# Screening crystals of space group P3m1 by band gap

Which of 10 crystals of space group P3m1 has a band gap of 1.277 eV, within 0.200 eV? We calculate the band gap for one candidate at a time with BLYP in VASP 6.6.1. The geometries used here come from earlier relaxations with PBEsol.

The following table gives the known mean atomic mass for each candidate.

| candidate | mean atomic mass (u) |
|---|---|
| TiSi3O8 | 21.7 |
| ZrSi3O8 | 25.3 |
| AlAuTe2 | 119.8 |
| Si3GeO8 | 23.7 |
| ScGa2InN4 | 44.4 |
| SiGe3Sn2 | 80.6 |
| AlBN2 | 16.5 |
| AlGa2AsP2 | 50.5 |
| Si3SnO8 | 27.6 |
| Ge3C | 57.5 |

Within crystals of space group P3m1, earlier results show that the band gap is mostly smaller when the mean atomic mass is higher. Candidates are chosen with this in mind.

First we calculate AlBN2: the band gap is 4.510 eV. We need a lower value and therefore a higher mean atomic mass. The next candidate, Ge3C (57.5 u), yields 0.000 eV. The last two results, joined by a straight line, point to a mean atomic mass near 45.9 u. Running ScGa2InN4, whose mean atomic mass of 44.4 u is the nearest among those left, gives 1.250 eV. This crystal is the one that was looked for, and the search ends.